Aim: a crystal among 8 crystals of four elements with a minimum direct gap of 1.97 eV, within 0.03 eV. Method: AM05 in Quantum ESPRESSO 7.5, one candidate at a time. Before these calculations, I had relaxed the crystal structures with HSE06.

The table lists the known mean atomic mass of each candidate.

| candidate | mean atomic mass (u) |
|---|---|
| Ba2HfTiO6 (P4/mmm) | 59.7 |
| MgTaVO6 (Cm) | 39.1 |
| La2ScInO6 (C2/m) | 53.4 |
| Ca2HfTiO6 (P4/mmm) | 40.3 |
| Sr2HfTiO6 (P4/mmm) | 49.8 |
| MgNbVO6 (Cm) | 29.3 |
| MgVPO6 (Cm) | 22.5 |
| SrAu2SiS4 (I222) | 79.7 |

I guide the choice by a trend seen in earlier results for crystals of four elements: those with a higher mean atomic mass mostly have a smaller minimum direct gap.

Run 1: Ba2HfTiO6, with a minimum direct gap of 2.02 eV.

Too high. The next candidate has a higher mean atomic mass: SrAu2SiS4 (79.7 u). The result is 1.96 eV.

This is the crystal sought. The search is complete.